Worked solution: a target bulk modulus among crystals that contain zinc

I search 12 crystals that contain zinc for a bulk modulus of 65 GPa, allowing 5 GPa. One candidate at a time, I compute the bulk modulus with PBEsol in VASP 6.6.1.

The table below shows the mean nearest-neighbour distance for every candidate, taken from earlier calculations.

| candidate | structure | mean nearest-neighbour distance (Å) |
|---|---|---|
| MgZn2CdS4 | I-42m | 2.371 |
| ZnSnO3 | R32 | 2.033 |
| ZnCuS2 | P-4m2 | 2.257 |
| ZnCu | CsCl type | 2.524 |
| ZnAlAu | half-Heusler | 2.594 |
| Mg2Zn2CdTe5 | I-4m2 | 2.704 |
| Zn2AsI | R3m | 2.468 |
| Zn2CdHgTe4 | P-42m | 2.685 |
| ZnCdRh4O8 | F-43m | 2.037 |
| MgZnF4 | I4_1md | 2.000 |
| Zn2BeSeS2 | I-4m2 | 2.252 |
| Mg2ZnCdS4 | Pm | 2.392 |

Earlier results for crystals that contain zinc show that those with a larger mean nearest-neighbour distance mostly have a lower bulk modulus. I use this to choose the next candidate. First I calculate MgZnF4: 107 GPa. To bring the value down I need a larger mean nearest-neighbour distance, so I calculate Zn2BeSeS2 (2.252 Å) and find 79 GPa. The straight line through the last two results crosses the target at a mean nearest-neighbour distance of about 2.378 Å. I therefore calculate MgZn2CdS4 (2.371 Å), which gives 68 GPa. That matches the target of 65 GPa within the tolerance, so I stop here.